Search of crystals of three elements by bulk modulus

Among 10 crystals of three elements, which one has a bulk modulus of 33 GPa, within 7 GPa? Calculations with PBEsol in the unnamed code check one candidate at a time.

The table below gives the mean nearest-neighbour distance for each candidate. The values come from earlier calculations.

\begin{tabular}{lr}
\hline
candidate & mean nearest-neighbour distance (Å) \\
\hline
MoSi3C4 (P3m1) & 1.900 \\
InPO4 (I4\_1/amd) & 1.663 \\
LiTaO3 (cubic perovskite) & 2.127 \\
KDyTe2 (R-3m) & 3.173 \\
GaIn6P7 (R3) & 2.478 \\
In2SbAs (Pmm2) & 2.694 \\
BaTiO3 (cubic perovskite) & 2.149 \\
MgZnSe2 (R3m) & 2.480 \\
KLuTe2 (R-3m) & 3.127 \\
Al4Sb3As (Pm-3m) & 2.797 \\
\hline
\end{tabular}

For crystals of three elements, those with a larger mean nearest-neighbour distance mostly have a lower bulk modulus. This guides the choice.

We begin with InPO4 and get 148 GPa. That is too high. So a crystal with a larger mean nearest-neighbour distance is next: GaIn6P7, with 2.478 Å. It gives 69 GPa. A straight line through the last two results puts the target at a mean nearest-neighbour distance of about 2.849 Å. Of those left, Al4Sb3As comes nearest, with 2.797 Å. It gives 72 GPa. The result for Al4Sb3As moved away from the target. This goes against the rule of thumb. So the mean nearest-neighbour distance is not all that counts. The search goes on. We need to bring the value down, so the next crystal should have a larger mean nearest-neighbour distance. We pick KLuTe2 (3.127 Å) and get 31 GPa. This crystal fits. The search stops here.